Sought among 10 films with (001) faces: an ionisation energy of 6.00 eV, within 0.10 eV. Candidates are calculated one at a time with HSE06 in Quantum ESPRESSO 7.5. Geometries come from a relaxation with r2SCAN.

Below are the band gaps of all candidates, as calculated earlier.

```
candidate     crystal structure    film  band gap (eV)
NaHS(001)                P2_1/m  11.6 Å          4.305
CdCl2(001)                 Pnnm   3.9 Å          4.677
CsAgCl2(001)               Cmcm   5.5 Å          4.266
LiScO2(001)            P4_12_12   9.9 Å          4.599
MgNb2S4(001)               Pnnm   8.4 Å          0.559
SiO2(001)                rutile  12.1 Å          4.434
CaSO4(001)                 Cmcm  10.5 Å          7.189
CaBr2(001)               rutile   4.4 Å          5.857
ZrTiO4(001)                P2_1   5.1 Å          4.160
CaMoO4(001)              I4_1/a   8.5 Å          4.830
```

For films with (001) faces, earlier results link a larger band gap mostly to a higher ionisation energy. The choice of candidates follows this.

1. Starting with CaMoO4(001): ionisation energy 8.53 eV.
2. The result is too high, which points to a smaller band gap. The next candidate is therefore MgNb2S4(001), with a band gap of 0.559 eV, and it gives 4.60 eV.
3. Since the result falls short, the next pick has a larger band gap: ZrTiO4(001) at 4.160 eV, yielding 5.54 eV.
4. Since the target is undershot, the next candidate is LiScO2(001), whose band gap is larger at 4.599 eV, and it returns 5.94 eV.

This crystal is the one looked for, and the search ends here.